## Adjusting isotropic strain to set the width of the top valence band of PbF2 (fluorite)

For PbF2 (fluorite), the isotropic strain giving a width of the top valence band of 2.1 eV, within 0.1 eV, was sought. The runs used PBE in the unnamed code. Runs were available for -3, -2, -1, 0 and +2.5 %, and only for these.

Starting at 0 %, the calculation returned 1.8 eV. Since the result was too low and a single run gave no direction, a second run followed at +2.5 %. The result was 1.4 eV. A linear estimate from the last two runs put the target at about -1.9 %. The run was made at -2 %, the closest setting available, and gave 2.1 eV. This lay close enough to 2.1 eV, and the search was ended after three runs.